The band gap of W2Mo2TeSe7 (Pm) is to be brought to 0.92 eV, within 0.01 eV, by choosing the biaxial strain in the (100) plane. Calculations use rev-vdW-DF2 in VASP 6.6.1. Only the settings -1.5, -0.75, 0, +0.75 and +1.5 % are available for calculation.

A first calculation at 0 % gives 0.85 eV. This is below the target. Since one run gives no direction, a second is made at +1.5 %. The result is 0.76 eV. A straight line through the last two runs reaches the target at about -1.17 %. The nearest available setting is -1.5 %, which gives 0.93 eV. This result matches the target of 0.92 eV within the tolerance. The search ends here, after three runs.

The following table gives every run described above, in the order of execution.

\begin{tabular}{lr}
\hline
strain (\%) & band gap (eV) \\
\hline
0 & 0.85 \\
1.5 & 0.76 \\
-1.5 & 0.93 \\
\hline
\end{tabular}